The task was to find, among 9 crystals of space group C222, one whose formation energy was -2.2239 eV/atom within 0.0900 eV/atom. Candidates were calculated one at a time with MACE-MPA-0 in MACE.

Values of volume per atom for all candidates were already available from earlier calculations:

| candidate | volume per atom (Å³) |
|---|---|
| NiAuSn8 | 24.714 |
| HfSn3O8 | 14.113 |
| NbAl6W2 | 15.722 |
| Si2CO6 | 11.830 |
| ZrPb2O6 | 27.045 |
| AgAuSn8 | 26.322 |
| Al8Cu2PtRh | 15.416 |
| BaCaAl2Ga6 | 21.889 |
| Ti2GeO6 | 19.179 |

The choice was guided by earlier results for crystals of space group C222: a larger volume per atom mostly went with a higher formation energy.

For the first candidate, BaCaAl2Ga6, the formation energy came out as -0.3739 eV/atom.

The value exceeded the target, so we moved to a smaller volume per atom and took Si2CO6 (11.830 Å³), which gave -2.2179 eV/atom.

That matched the target of -2.2239 eV/atom, so the search stopped after two runs.